# A target mean nearest-neighbour distance and where to find it among crystals of four elements

Among 12 crystals of four elements, one is sought whose mean nearest-neighbour distance is 2.243 Å within 0.020 Å. Calculations with PBE+D3(BJ) in VASP 6.6.1 are run on one candidate after another. Already known for all candidates is the mean atomic mass, listed below.

| candidate | mean atomic mass (u) |
|---|---|
| Cd2Sn2TeS3 (P3m1) | 86 |
| InSb3Te3Se3 (R3m) | 110 |
| Pt5Te4Se5S (P3m1) | 128 |
| Nb2Mo2Se3S5 (P3m1) | 65 |
| Zr2W2Se5S3 (P3m1) | 87 |
| Hf2TiSe3S3 (P3m1) | 82 |
| Ni3P3TeCl3 (R3) | 50 |
| NbCuSe2O7 (Cmcm) | 39 |
| Re2Sn2SeS7 (P3m1) | 76 |
| CdCu2Sn3O6 (P4mm) | 58 |
| Sb2As2Te3S3 (Cm) | 87 |
| SrZrBr2O2 (P4mm) | 62 |

Among crystals of four elements, a higher mean atomic mass has mostly gone with a larger mean nearest-neighbour distance in earlier results. That guides the choice here.

For Hf2TiSe3S3, the first candidate, the calculation gives 2.539 Å.

That is too high, so next is a crystal with a lower mean atomic mass. This is SrZrBr2O2, at 62 u, and it gives 2.495 Å.

That is above the target. A crystal with a lower mean atomic mass should help, so Ni3P3TeCl3 (50 u) is next, giving 2.255 Å.

Found it after three runs. The search ends.